**Choosing the biaxial strain in its plane that gives ReW2MoO8 (single layer) a wanted mean nearest-neighbour distance**

The task is to find the biaxial strain in its plane that gives ReW2MoO8 (single layer) a mean nearest-neighbour distance of 2.0311 Å. The result may differ from the target by 0.0006 Å. Each run uses PBEsol in SIESTA 5.4.2. The available settings are limited to -0.75, 0, +0.75 and +1.5 %.

At 0 %, the first run gives 2.0272 Å. The last value was too low. It is known that stretching a crystal usually moves its atoms apart. We therefore try +1.5 %. With this setting the result is 2.0358 Å. A straight line through the two latest runs suggests about +0.68 %. The run is made at +0.75 %, the closest available setting. It gives 2.0312 Å. The result lies within the tolerance. The search took three runs in total.